## In search of the right biaxial strain in the (001) plane: the mean nearest-neighbour distance of ZnTe (zinc blende)

My question here is simple: what biaxial strain in the (001) plane brings the mean nearest-neighbour distance of ZnTe (zinc blende) to 2.6209 Å, give or take 0.0010 Å? To find out, I ran PET-MAD-S 1.6+D3(BJ) calculations in UPET 0.3.1. Only the following settings could be computed: -3.6, -2.4, -1.2 and 0 %.

The first calculation, at 0 %, comes out at 2.6291 Å. So far the value was too high. It is well established that stretching a crystal usually moves its atoms apart, so the next setting to try was -2.4 %, and it gave 2.6122 Å.

The linear estimate from the last two runs is about -1.2 %. The nearest setting I can use is -1.2 %, which gives 2.6202 Å. This falls within the tolerance, and I stopped there.

The following table collects each of the runs mentioned so far, from first to last.

| strain (%) | mean nearest-neighbour distance (Å) |
|---|---|
| 0 | 2.6291 |
| -2.4 | 2.6122 |
| -1.2 | 2.6202 |